We want to find the biaxial strain in the (001) plane at which CrRh3 (Cu3Au type) has a maximum lasting d-shell moment of 1.80 μB, allowing 0.02 μB either way. Each run is a calculation with PBEsol+DMFT in w2dynamics. The geometry of each crystal comes from an earlier relaxation with PBEsol, a separate method. DMFT describes the paramagnet at 600 K. Runs are available at -2, -1, 0, +1 and +2 % and at no other settings.

Our starting point is 0 %, which gives 1.63 μB.

That is too low. With one run we cannot yet tell which way to go, so we try -1 % next and get 1.53 μB.

A straight line through the last two runs reaches the target at about +1.7 %. The nearest available setting is +2 %, which gives 1.79 μB.

That is within the tolerance, and no further runs are needed.